**Screening crystals of space group P4/mmm by density**

We look for a crystal among 13 crystals of space group P4/mmm with a density of 8.921 g/cm³, to within 0.400 g/cm³. Each candidate is calculated separately, using PBEsol in VASP.

The following table gives the known mean atomic mass of each candidate.

| candidate | mean atomic mass (u) |
|---|---|
| Ti2InW | 98.6 |
| AgAu | 152.4 |
| NiHg | 129.6 |
| BaSrTiNbO6 | 46.2 |
| TaCu6W | 93.3 |
| Ta2Ru9W | 121.3 |
| Rb2GeSnBr6 | 84.2 |
| Ca2CeWS6 | 59.6 |
| Fe9NiPd2 | 64.5 |
| Mn6NiIrN2 | 60.9 |
| LaZnPt2 | 148.6 |
| BaSrZrHfO6 | 59.1 |
| LaLuN2 | 85.5 |

For crystals of space group P4/mmm, earlier results suggest that the density is mostly higher when the mean atomic mass is higher. The choice of candidates follows this trend. The search begins with AgAu, whose density is 15.118 g/cm³. The target lies below this result, so the search continues with TaCu6W, which has a lower mean atomic mass of 93.3 u. It yields 11.800 g/cm³. Too high, so we choose a lower mean atomic mass. The next candidate is Fe9NiPd2 (64.5 u), which gives 8.959 g/cm³. This crystal therefore meets the target of 8.921 g/cm³, and the search is complete after three runs.